The runs below seek the thickness of a film with (0001) faces at which Ag (P6_3/mmc) has a mean nearest-neighbour distance of 2.845 Å, within 0.001 Å. All of them were carried out with MEAM in LAMMPS. Because runs are possible only at 4.7, 7, 11.7 and 16.4 Å, any setting outside this list lies beyond what the data set can address.

The initial run is made at 4.7 Å and gives 2.798 Å.

The search began at one end of the settings, where the result turned out too low. Only one direction was left open after that, and the following run, at 11.7 Å, gave 2.845 Å.

As this lies within the tolerance of the target, the search ended at this point.